Which of the crystals of space group P-6m2 has the wanted maximum zone-centre phonon frequency without LO shift?

This search goes through 11 crystals of space group P-6m2, calculating one maximum zone-centre phonon frequency without LO shift at a time with MACE-MPA-0 in MACE 0.3.16, until one comes within 20 cm⁻¹ of 229 cm⁻¹.

The table below collects the volume per atom of the candidates, taken from earlier calculations.

| candidate | volume per atom (Å³) |
|---|---|
| Ge3Sn | 26.17 |
| AlCu2BC2 | 10.46 |
| Sc2CdPbO6 | 14.08 |
| In3Pd8Bi | 17.75 |
| Mo2AsP | 14.92 |
| La4P2Te3 | 35.31 |
| VCo2MoP4 | 12.61 |
| CoW6Mo | 15.65 |
| VPt4Ge | 15.39 |
| Ca3HfAs2C | 25.13 |
| BaCaTi2O6 | 13.97 |

Among crystals of space group P-6m2, earlier results suggest that the maximum zone-centre phonon frequency without LO shift is mostly lower when the volume per atom is larger. The search makes use of this trend. First, we calculate VPt4Ge. The result is 191 cm⁻¹. The value lies below the target. We therefore choose a crystal with a smaller volume per atom, namely Sc2CdPbO6 (14.08 Å³), which gives 580 cm⁻¹. Since the result is above the target, we look for a larger volume per atom. Mo2AsP, at 14.92 Å³, gives 275 cm⁻¹. After three runs, the search ends without a match. From the results so far and the rule that guided the search, the crystal we are looking for should have a volume per atom between 14.92 Å³ and 15.39 Å³. However, none of the untried candidates falls in that range. The closest result was that of VPt4Ge, at 191 cm⁻¹.